## Matching a wanted band gap within crystals that contain sodium

Among 14 crystals that contain sodium, one with a band gap of 1.8 eV, within 0.2 eV, is sought. Calculations use PBEsol in VASP 6.6.1, for one candidate at a time. The following table lists the formation energy of the candidates. All values come from earlier calculations.

```
candidate            formation energy (eV/atom)
KNa2BN2 (I4/mmm)                          -0.55
NaLiHgTe2 (P-4m2)                         -0.51
Na3BrCl2 (P-3m1)                          -1.78
NaSi (C2/c)                               -0.01
Na2Li2I2O (I4/mmm)                        -1.45
CsNaGeBr6 (F-43m)                         -1.09
Na2InH4IO4 (P4/nmm)                       -1.33
NaLaPb2O6 (P4/mmm)                        -1.61
Na2IN (P-6m2)                             -0.62
Na2LiY3S6 (C2/m)                          -1.89
NaLiO (Pnma)                              -1.52
Na3Ag2Cl5 (Immm)                          -1.27
CsNaBeF4 (P6_3)                           -3.03
NaBiS2 (I4_1/amd)                         -0.75
```

Earlier work on crystals that contain sodium shows a trend. A higher formation energy mostly comes with a smaller band gap. The next candidate is chosen with this in mind. The first candidate is NaBiS2. Its band gap comes out at 0.8 eV. The result is too low. We turn to a lower formation energy and choose CsNaGeBr6 (-1.09 eV/atom). It yields 0.2 eV. For CsNaGeBr6, the value moved away from the target, contrary to the rule of thumb. The formation energy alone does not decide the result. We continue. Since the result is too low, Na3BrCl2 comes next. Its formation energy of -1.78 eV/atom is lower. The calculation gives 4.2 eV. By a straight line through the last two results, the target needs a formation energy of about -1.37 eV/atom. We pick Na2InH4IO4, whose formation energy of -1.33 eV/atom is closest. It gives 3.1 eV. Since the result is too high, Na3Ag2Cl5 comes next. Its formation energy of -1.27 eV/atom is higher. The calculation gives 1.8 eV. This is the crystal that was looked for. The search took five runs.